We search 9 crystals of space group Cm that contain nitrogen for an effective hole mass of 0.39 mₑ. The tolerance is 0.02 mₑ. Candidates are calculated one at a time with PBE in CP2K. Structure relaxation was done separately, with PBEsol. Previous calculations already give one property for each candidate. That property is the minimum direct gap. The table shows it.

```
candidate  minimum direct gap (eV)
YSc2InN4                       0.8
Sc3AlGaN5                      1.4
Sc5AlN6                        1.6
YSc3B2N6                       2.3
MgGe2SnN4                      1.4
HfTiN2O                        1.8
YSc3Al2N6                      2.6
CaGaTlN2                       0.7
Ga5InN6                        1.3
```

Earlier results on crystals of space group Cm that contain nitrogen help here. Where the minimum direct gap is larger, the effective hole mass is mostly larger. The next candidate is chosen on this basis.

We calculate Sc3AlGaN5 first. Its effective hole mass is 0.46 mₑ.

We are above the target. We pick a crystal with a smaller minimum direct gap. That is Ga5InN6, with 1.3 eV, and it gives 0.39 mₑ.

The target was 0.39 mₑ. This crystal meets it, so the search stops here.